# Which of the crystals that contain nitrogen has the wanted density

We look for a density of 6.2 g/cm³, within 0.2 g/cm³, among 10 crystals that contain nitrogen. The candidates are calculated one after the other with PBE, run in VASP.

The mean atomic mass of every candidate is known beforehand and is shown below.

```
candidate     structure  mean atomic mass (u)
Mg3Sn2N2           P4mm                    48
AlGaC4N4           Cmmm                    20
ZrAl5N6           P-3m1                    26
Al3BN2             C2/m                    20
Li3Si2N3         Cmc2_1                    15
Ca2ZrN2            Immm                    40
ZrZn6In3N5O5         P1                    49
Lu2ScN3           P-6m2                    73
TaN                Immm                    97
ZnSn2N2            Ibam                    66
```

In earlier results for crystals that contain nitrogen, crystals with a higher mean atomic mass mostly show a higher density. The choice of candidate follows this trend.

Our first calculation is for ZrAl5N6. The density is 4.7 g/cm³. The value is below the target. We therefore choose Ca2ZrN2, which has a higher mean atomic mass of 40 u, and obtain 3.8 g/cm³. The rule of thumb fails for Ca2ZrN2. Its result lies further from the target, so the mean atomic mass does not tell the whole story. We go on. We are below the target, so the next crystal should have a higher mean atomic mass. ZrZn6In3N5O5 fits, with 49 u, and gives 5.8 g/cm³. We are below the target, so the next crystal should have a higher mean atomic mass. ZnSn2N2 fits, with 66 u, and gives 6.2 g/cm³. This is within the tolerance of the target, so this crystal is the one we were looking for.